This section searches 14 crystals that contain strontium for one whose volume per atom is 28.6 Å³, within 0.7 Å³. Each candidate is calculated separately with PET-OMAD-S in UPET. The following table gives the known mean atomic mass of every candidate.

| candidate | mean atomic mass (u) |
|---|---|
| SrAuSb (P6_3/mmc) | 135 |
| Ba3SrCa2Mo2O12 (P-4m2) | 48 |
| SrAgP (P6_3/mmc) | 75 |
| SrCaCd4As4 (C2/m) | 88 |
| Sr2HgH6 (I4/mmm) | 42 |
| SrCu2O2 (I4_1/amd) | 49 |
| SrZrSi2Ge2 (Imm2) | 63 |
| SrIn2 (P6/mmm) | 106 |
| SrCa5V4O14 (Amm2) | 30 |
| Sr2Zr2P3Cl3 (Amm2) | 56 |
| NaSrLiGeS4 (I-4) | 40 |
| SrZn2Sb2 (P-3m1) | 92 |
| BaSr (CsCl type) | 112 |
| SrLiP (P6_3/mmc) | 42 |

Previous results for crystals that contain strontium show mean atomic mass and volume per atom rising together in most cases, those with a higher mean atomic mass having a larger volume per atom. This was used to direct the search.

For the first candidate, Ba3SrCa2Mo2O12, the volume per atom comes out as 14.4 Å³. To raise the result, a candidate with a higher mean atomic mass is selected: SrZn2Sb2 (92 u), giving 26.3 Å³. A linear estimate from the last two results places the target near a mean atomic mass of 101 u. The closest remaining candidate is SrIn2 (106 u), which gives 28.9 Å³. This crystal is therefore the one sought.